We search 13 crystals that contain nitrogen for one with a static permittivity of 63.17, within 2.00. Each candidate is calculated in turn with PBE in VASP. The table below lists the minimum direct gap of each candidate, taken from earlier calculations.

```json
[
  {"candidate": "YAl3N4 (P3m1)", "minimum direct gap (eV)": 2.6},
  {"candidate": "AlNO4 (I-4)", "minimum direct gap (eV)": 6.2},
  {"candidate": "Sc2AlInN4 (P2/m)", "minimum direct gap (eV)": 1.5},
  {"candidate": "Si3Ge3N8 (R3)", "minimum direct gap (eV)": 2.9},
  {"candidate": "ZnSiN2 (R-3m)", "minimum direct gap (eV)": 2.7},
  {"candidate": "Sc2AlGaN4 (R3m)", "minimum direct gap (eV)": 1.5},
  {"candidate": "ScAl7N8 (Pm)", "minimum direct gap (eV)": 3.9},
  {"candidate": "ScAlGa2N4 (P-42m)", "minimum direct gap (eV)": 2.7},
  {"candidate": "Mg4ZrN4 (P-43m)", "minimum direct gap (eV)": 2.8},
  {"candidate": "Mg4TiN4 (P-43m)", "minimum direct gap (eV)": 2.6},
  {"candidate": "Al3InN4 (C2/m)", "minimum direct gap (eV)": 2.9},
  {"candidate": "Al5GaN6 (P31m)", "minimum direct gap (eV)": 3.6},
  {"candidate": "SiGe3N4O2 (P1)", "minimum direct gap (eV)": 3.1}
]
```

In earlier results for crystals that contain nitrogen, a larger minimum direct gap usually came with a lower static permittivity. The search makes use of this.

First we calculate SiGe3N4O2 and obtain 7.40. Since the value is too low, we move to Sc2AlInN4, which has a smaller minimum direct gap (1.5 eV). The result is 63.11. That meets the target: Sc2AlInN4, with 63.11, found after two runs.